In this search, the setting that changes is the biaxial strain in the (100) plane, and the goal is a band gap of 1.543 eV for Al2Cu2TeS3 (C2), within 0.005 eV. All runs use r2SCAN in the unnamed code. It helps to keep in mind that the calculations cover just 0, +0.75, +1.5 and +2.25 %, and nothing beyond these settings.

At 0 %, the starting point, the result is 1.617 eV.

The first run already used a setting at one end of the available range, and its result came out too high. That leaves only settings on one side to try, so the next run uses +1.5 %. It gives 1.543 eV.

This result is within the tolerance, which brings the search to an end.